### InAlSb2 (Pmn2_1): choice of biaxial strain in the (100) plane for a target maximum zone-centre phonon frequency without LO shift

PBEsol calculations in VASP are used to find the biaxial strain in the (100) plane that gives InAlSb2 (Pmn2_1) a maximum zone-centre phonon frequency without LO shift of 298.6 cm⁻¹. A result within 1.0 cm⁻¹ counts as a match. Runs are available only at -1.5, -0.75, 0, +0.75 and +1.5 %.

The first calculation is done at 0 %. It gives 304.4 cm⁻¹. This is too high. One run does not show which way to go, so a second run is made at +1.5 %. It gives 294.1 cm⁻¹. The last two points, joined by a straight line, meet the target at about +0.84 %. The closest setting on offer is +0.75 %. There the value is 298.8 cm⁻¹. This lies close enough to the target of 298.6 cm⁻¹. The search stops after three runs.